We sought the pressure at which the volume per atom of W3MoO12 (I4mm) reaches 13.48 Å³, within 0.02 Å³, using PBEsol calculations in VASP. Runs can be performed at 0, 2, 4 and 6 GPa, and at no other setting.

A first calculation at 0 GPa yielded 13.94 Å³. So far the result is too high. It is known that pressure lowers the volume per atom. The search therefore moves to 4 GPa. There the value is 13.63 Å³. Drawing a straight line through the last two results gives about 5.9 GPa for the target. The closest setting available, 6 GPa, gave 13.49 Å³. This meets the tolerance. In total, the search required three runs.